# Screening crystals of space group I4mm by density

Which of these 9 crystals of space group I4mm has a density of 6.2 g/cm³, within 0.1 g/cm³? We find out by calculating one candidate after another with PBEsol in VASP. The mean atomic mass is known for all candidates. Here it is:

```
candidate     mean atomic mass (u)
Cs2InAgBrCl5                    75
SrCrInO4                        45
Pd3W2MoSi3                      96
LaLuMgSe4                       93
K4Mg4SbAs3                      50
YScBN3                          31
CaRu2AsP                        70
Mg2ZrTiO6                       28
CaGdCuO4                        46
```

Earlier results on crystals of space group I4mm link the two properties. Where the mean atomic mass is higher, the density is mostly higher as well, and this guides which candidate to try.

First candidate: Pd3W2MoSi3. Its density comes out at 11.2 g/cm³. Too high, so we go to a lower mean atomic mass: SrCrInO4 (45 u), which gives 6.2 g/cm³. That settles it. This crystal is the one looked for.